The question here is which shear strain between [010] and [100] gives MnCoSi (Pnma) a mean nearest-neighbour distance of 2.329 Å, within 0.001 Å. We calculate the mean nearest-neighbour distance with PBE, using VASP 6.6.1. We can only run the calculations at 0, +1.5, +3 and +4.5 %.

The first run, at 0 %, gives 2.342 Å. I start at one end of the range, and the result is too high. This leaves settings on one side only. With +1.5 %, the value becomes 2.336 Å. From a linear estimate based on the last two runs, we expect the target near +3.2 %. We run at +3 %, the closest available setting, and obtain 2.329 Å. The search stops here, with three runs in total, because this value matches 2.329 Å closely enough.

Here are all the runs described above, listed from first to last:

| strain (%) | mean nearest-neighbour distance (Å) |
|---|---|
| 0 | 2.342 |
| 1.5 | 2.336 |
| 3 | 2.329 |